Minimum direct gap of Bi2S3 (R-3m) as a function of biaxial strain in the (0001) plane

The question is which biaxial strain in the (0001) plane brings the minimum direct gap of Bi2S3 (R-3m) to 0.91 eV, with a tolerance of 0.01 eV. It is answered with r2SCAN+D3(BJ) calculations in VASP. Only the following settings can be computed: -1.5, -0.75, 0, +0.75 and +1.5 %.

Starting at 0 %, the result is 1.01 eV.

Since the result is too high and the direction of change is unknown from one point, a run at −1.5 % is added. It yields 1.11 eV.

The linear estimate from the last two runs is about +1.50 %. The closest setting that can be run is +1.5 %, and it gives 0.91 eV.

With this result the target of 0.91 eV is met within the tolerance, after three runs in total.